At what biaxial strain in the (0001) plane does the minimum direct gap of HfSnSe3S (P3m1) reach 0.76 eV, to within 0.02 eV? Calculations with LDA in Quantum ESPRESSO 7.5 answer the question. The structures used here come from an earlier relaxation with PBE+D3(BJ), a different method from the one used for the values. The calculations can only be run at a fixed set of settings, however: -1.5, 0, +1.5 and +3 %.

At 0 %, the starting point, the result is 0.82 eV. That is too high, and a single run does not show which way to go, so a second is made at +1.5 %. It gives 0.89 eV. On a straight line through the last two points, the target falls at about -1.3 %. The closest setting we can use is -1.5 %, and it yields 0.72 eV. No available setting hits the target. The neighbouring settings -1.5 % and 0 % bracket 0.76 eV, yet both miss it by more than the tolerance allows. The nearest result comes from -1.5 %, with 0.72 eV. Interpolating linearly between them puts the target at roughly -0.9 %.